Target maximum zone-centre phonon frequency without LO shift: candidates among crystals that contain boron

Using VASP 6.6.1 with PBE+D3(BJ), we calculate the maximum zone-centre phonon frequency without LO shift of 14 crystals that contain boron one by one until one comes to 1209.99 cm⁻¹, within 30.00 cm⁻¹.

Earlier calculations already provide the mean nearest-neighbour distance for every candidate, listed here.

```
candidate   structure  mean nearest-neighbour distance (Å)
AlB3N4           Imm2                               1.4994
LiBSe2            R3m                               2.0930
B4PN3            Pmm2                               1.5131
B4PN3           P-6m2                               1.5714
B2PN               Cm                               1.6110
AlB3As4          Imm2                               2.0108
GaB3P2N2         Imm2                               1.7045
GaB3P2N2         Pmm2                               1.6148
Al2B2AsPN2      P-6m2                               1.8510
InB3PN3          Pmm2                               1.5858
AlB3P4           Imm2                               1.9102
InBPN             R3m                               1.8120
AlB2N3       P6_3/mmc                               1.5950
B8AsPN6          Pmm2                               1.5232
```

The choice is guided by earlier results for crystals that contain boron: where the mean nearest-neighbour distance is larger, the maximum zone-centre phonon frequency without LO shift is mostly lower.

The first candidate is GaB3P2N2 (Pmm2), and its maximum zone-centre phonon frequency without LO shift comes out as 1413.91 cm⁻¹. To bring the value down, the next candidate has a larger mean nearest-neighbour distance. This is GaB3P2N2 (Imm2) at 1.7045 Å, giving 1204.99 cm⁻¹. That meets the target of 1209.99 cm⁻¹ within the tolerance. The search ends here, after two runs.